# Worked exercise: setting the band gap of Al3GaB2N6 (Cm) through the share of Al replaced by Sc

For Al3GaB2N6 (Cm), the question was which share of Al replaced by Sc would bring the band gap to 4.03 eV, within 0.08 eV. Runs with PBE in ABINIT 10.8.3 were made to settle it. Only 0, 33.3, 66.7 and 100 % were open to calculation, so the answer had to be chosen from among these values.

The search started with a run at 66.7 %, which gave 2.73 eV. Too low, but one run alone did not reveal which way to move. A run at 33.3 % followed and gave 2.75 eV. That step moved in the right direction but fell short, so we went on to 0 % and obtained 3.98 eV. With the result inside the tolerance around the target of 4.03 eV, the search finished after three runs.